Here we search 14 crystals that contain sodium for one with a maximum zone-centre phonon frequency without LO shift of 506 cm⁻¹, accepting a deviation of 30 cm⁻¹. The calculations, made one candidate at a time, use PET-OMat-S in UPET. Earlier calculations have already given the mean nearest-neighbour distance of every candidate. These values are collected in the following table.

| candidate | structure | mean nearest-neighbour distance (Å) |
|---|---|---|
| NaTiAs | P4/nmm | 2.77 |
| Na2Al2SiSn | P4mm | 2.83 |
| NaBiSeS | R3m | 2.91 |
| Na2SO4 | Cmcm | 1.74 |
| Na6GeS | P-6m2 | 2.95 |
| NaSmNi4Si2 | P-6m2 | 2.47 |
| Na4Co4As3P | Pmm2 | 2.50 |
| NaGaP2S7 | C2 | 2.18 |
| KNaBr3 | R-3c | 3.00 |
| NaScInHg | P4/nmm | 3.08 |
| NaAgB2C2 | P-3m1 | 1.98 |
| NaAg2PS4 | I-42m | 2.29 |
| NaLiCl2 | P4/mmm | 2.73 |
| Na6GeTe | P-6m2 | 2.99 |

Within crystals that contain sodium, earlier results show that the maximum zone-centre phonon frequency without LO shift is mostly lower when the mean nearest-neighbour distance is larger. This observation guides the choice that follows. For the first run we choose Na6GeTe, and obtain 184 cm⁻¹. This is too low, so we next choose a crystal with a smaller mean nearest-neighbour distance: Na4Co4As3P, whose mean nearest-neighbour distance is 2.50 Å. It gives 359 cm⁻¹. A straight line through the last two results places the target at a mean nearest-neighbour distance of about 2.09 Å. Of the remaining candidates, NaGaP2S7 comes nearest, with 2.18 Å, and it gives 573 cm⁻¹. The last two results define a straight line, which reaches the target at a mean nearest-neighbour distance of approximately 2.28 Å. The remaining candidate nearest to this is NaAg2PS4, with 2.29 Å, and it gives 490 cm⁻¹. This crystal therefore meets the target of 506 cm⁻¹, and the search is complete. It took four runs.